Among 11 crystals that contain indium, we seek one whose Young's modulus is 249.12 GPa within 8.00 GPa, calculating candidates one by one with PET-MAD-S 1.6 in UPET 0.3.1.

For each candidate, the formation energy is known from earlier calculations and appears in the following table.

| candidate | structure | formation energy (eV/atom) |
|---|---|---|
| InCuSn | R-3m | −0.010 |
| In4Sb3N | P-4m2 | 0.025 |
| In4Sb2AsP | P3m1 | −0.258 |
| GaInB2Sb2P2 | P3m1 | −0.027 |
| Ga5In3Sb8 | P3m1 | −0.205 |
| Y5InN6 | P2/m | −1.669 |
| YAl3In2N6 | P3m1 | −0.875 |
| GaIn3Sb2As2 | P3m1 | −0.284 |
| Ga2In3Sb4As | Cm | −0.240 |
| Ga5InP6 | P3m1 | −0.476 |
| In4Sb3P | Cm | −0.241 |

Earlier results for crystals that contain indium show that those with a higher formation energy mostly have a lower Young's modulus, and this guides the choice of candidates. The first candidate is Ga2In3Sb4As, with a Young's modulus of 62.72 GPa. The next candidate, Y5InN6, has a lower formation energy of −1.669 eV/atom, chosen because the last result was too low. Its result is 251.20 GPa. This crystal is the one sought, which ends the search after two runs.